Setting the ionisation energy of Bi2Te2Se (single layer) through the biaxial strain in its plane

Search over biaxial strain in its plane for Bi2Te2Se (single layer), target ionisation energy 5.663 eV within 0.020 eV, using r2SCAN+D3(BJ) in GPAW. Settings other than 0, +0.8, +1.6 and +2.4 % cannot be run.

At 0 % the result is 5.603 eV. Too low at the first run, which used the outermost setting. The next run therefore uses +0.8 % and gives 5.701 eV. No match. The target of 5.663 eV sits between the results for the adjacent settings 0 % and +0.8 %, both outside tolerance. +0.8 % is closest with 5.701 eV. A straight line between the two results meets the target at roughly +0.49 %.